The search covers 10 crystals that contain tellurium and looks for a minimum direct gap of 1.077 eV within 0.070 eV. Each candidate is calculated in turn with LDA in CP2K 2026.2. Earlier calculations give the formation energy of each candidate:

| candidate | structure | formation energy (eV/atom) |
|---|---|---|
| Zn3HgTe3S | Pmm2 | -0.419 |
| Ge6Te2Se3S | Pm | -0.176 |
| Rb2Te | antifluorite | -1.025 |
| Mg4Te3Se | P-4m2 | -0.896 |
| Sc4Te3Se3 | C2/m | -1.468 |
| Zn6Te2SeS3 | Pmm2 | -0.677 |
| BiSb3Te3S3 | Cm | -0.213 |
| Zn5TeSe2S2 | I-4m2 | -0.706 |
| Hg2Pb2Te3Se | Pm | -0.221 |
| ScBiTeSe2 | R3m | -0.874 |

Earlier results for crystals that contain tellurium indicate that those with a higher formation energy mostly have a smaller minimum direct gap, and the search uses this.

Mg4Te3Se comes first and gives 2.009 eV. Since the value is too high, the next candidate is Zn3HgTe3S, whose formation energy is higher (-0.419 eV/atom). Result: 0.549 eV. The last two results give a linear estimate of about -0.592 eV/atom for the formation energy, so Zn6Te2SeS3, at -0.677 eV/atom, is next. It gives 1.075 eV. This is the crystal being looked for. The search ends after three runs.